### Pressure as a means to set the minimum direct gap of H4C4NO (C2/c)

For H4C4NO (C2/c), the minimum direct gap is to reach 2.607 eV, within 0.006 eV. The pressure needed for this is found with PBEsol+D3(BJ) calculations in VASP 6.6.1. The structures used here come from an earlier relaxation with r2SCAN+D3(BJ). The calculations cover only the settings 0, 1.5, 3 and 4.5 GPa.

The first setting is 3 GPa. It gives 2.525 eV. The value is too low. The direction is not yet known. A second run at 1.5 GPa gives 2.556 eV. By a linear estimate from the last two runs, the target lies at about −1.0 GPa. The next run is at 0 GPa, the closest setting. It gives 2.603 eV. This lies close enough to the target of 2.607 eV. The search stops after three runs.